Target: a bulk modulus of 165.72 GPa within 5.00 GPa, among 14 crystals that contain strontium. Each candidate was calculated individually with PBE using GPAW 26.7.0.

Values of the formation energy from earlier calculations are collected below for all candidates.

| candidate | formation energy (eV/atom) |
|---|---|
| SrTiO3 (R3m) | -3.122 |
| SrZrTiPbO6 (Pmm2) | -2.785 |
| BaSrCl4 (Pmmn) | -2.579 |
| SrHfO3 (cubic perovskite) | -3.291 |
| BaSrPb6 (Fm-3m) | -0.368 |
| NaSrIn3P4 (P-43m) | -0.318 |
| SrTi2PbO6 (Pmm2) | -2.707 |
| BaSrCl4 (P4/mmm) | -2.577 |
| Sr2HfTiO6 (Fm-3m) | -3.201 |
| SrMgS2 (R-3m) | -1.734 |
| SrSi2 (CdI2 type) | -0.359 |
| SrCa3S (Pm-3m) | -0.701 |
| SrTi2SnO6 (P4/mmm) | -2.640 |
| SrCdPCl (Pmm2) | -0.989 |

For crystals that contain strontium, earlier results indicate that the bulk modulus tends to be lower when the formation energy is higher. This was used to select the next candidate.

The first candidate is NaSrIn3P4, with a bulk modulus of 44.42 GPa.

To raise the result, a candidate with a lower formation energy was selected: SrZrTiPbO6, with -2.785 eV/atom. It gives 103.55 GPa.

This is below the target, so a crystal with a lower formation energy was chosen next: SrHfO3, whose formation energy is -3.291 eV/atom. It gives 162.68 GPa.

This crystal is the one sought, and the search ends after three runs.